# Which of the crystals of four elements has the wanted elastic constant C11

Which of 13 crystals of four elements has an elastic constant C11 of 246.70 GPa, within 20.00 GPa? We calculated the elastic constant C11 one candidate at a time with PBEsol in Quantum ESPRESSO. From earlier calculations, the candidates have the following values of volume per atom.

\begin{tabular}{lrr}
\hline
candidate & structure & volume per atom (Å³) \\
\hline
ZnCd2TeS2 & P3m1 & 25.79 \\
MgAlInO4 & R3m & 11.17 \\
HfTi3CN3 & Pm-3m & 10.04 \\
K2TaNbO6 & P4/mmm & 12.67 \\
Ba2TiPbO6 & Fm-3m & 13.99 \\
ZrHf2C2N & I4mm & 12.11 \\
LaYBe3As4 & P-6m2 & 22.39 \\
Cd4Te2SeS & R3m & 30.29 \\
Sr2TiMnO6 & Fm-3m & 11.23 \\
ScGaInN3 & P3m1 & 11.01 \\
MgZnHgS3 & P3m1 & 22.27 \\
YSc2InN4 & R-3m & 12.26 \\
GaInAg2O4 & P-3m1 & 13.23 \\
\hline
\end{tabular}

In earlier results for crystals of four elements, the elastic constant C11 was mostly lower where the volume per atom was larger. The search uses this as a guide.

The first candidate is LaYBe3As4, whose elastic constant C11 comes out as 126.73 GPa. The value is below the target, and the next candidate therefore has a smaller volume per atom. For Ba2TiPbO6, with 13.99 Å³, the result is 261.99 GPa. The target, 246.70 GPa, is thus matched within the tolerance, and the search ends with this crystal after two runs.